The aim is to find the strain along [010] under uniaxial stress at which BaTi2PbO6 (Amm2) has a volume per atom of 12.82 Å³ to within 0.02 Å³. Each run is an SCAN calculation in VASP. No settings other than 0, +0.8, +1.6 and +2.4 % can be run.

Starting from 0 % gives 12.63 Å³.
The value so far is too low. Since stretching a crystal usually gives it more volume, the next run uses +1.6 %, which gives 12.79 Å³.
The last step did not go far enough. Continuing in the same direction to +2.4 % yields 12.87 Å³.
No available setting reaches the target of 12.82 Å³ within the tolerance. The target lies between the results at the neighbouring settings +1.6 % and +2.4 %, but neither is close enough. The closest is +1.6 %, with 12.79 Å³. A straight line between the two results reaches 12.82 Å³ at about +1.90 %.